# Screening crystals that contain bismuth by Fermi velocity

PBE calculations in GPAW, one candidate at a time, are used to find which of 12 crystals that contain bismuth has a Fermi velocity of 3.8 ×10⁵ m/s to within 0.1 ×10⁵ m/s. All geometries come from a prior relaxation with PBEsol.

Candidates with their known mean atomic mass:

```
candidate         mean atomic mass (u)
CuBiTe2 (R3m)                   131.93
PbBi (P4/mmm)                   208.09
ZnSnBi2 (R3m)                   150.51
Co2BiP (P-6m2)                   89.45
BeGeBi2 (P3m1)                  124.90
In2BiP (R3m)                    117.40
ScBi (rock salt)                126.97
Zr2GaBi (Amm2)                  115.29
Bi2SbCl (R-3m)                  143.79
AuBiS2 (P3m1)                   117.52
MnBi (NiAs type)                131.96
MnSnBiN (P3m1)                   99.16
```

For crystals that contain bismuth, earlier results link mean atomic mass and Fermi velocity: where the mean atomic mass is higher, the Fermi velocity is mostly higher as well. This sets the order of the search. First candidate: AuBiS2, Fermi velocity 5.2 ×10⁵ m/s. Too high. MnSnBiN, whose mean atomic mass is 99.16 u, is lower in mean atomic mass and gives 3.6 ×10⁵ m/s. Too low, so a crystal with a higher mean atomic mass is next: Zr2GaBi (mean atomic mass 115.29 u). It gives 3.6 ×10⁵ m/s. Too low. In2BiP, whose mean atomic mass is 117.40 u, is higher in mean atomic mass and gives 3.8 ×10⁵ m/s. That is within the tolerance around the target of 3.8 ×10⁵ m/s, so this crystal is the answer. The search took four runs.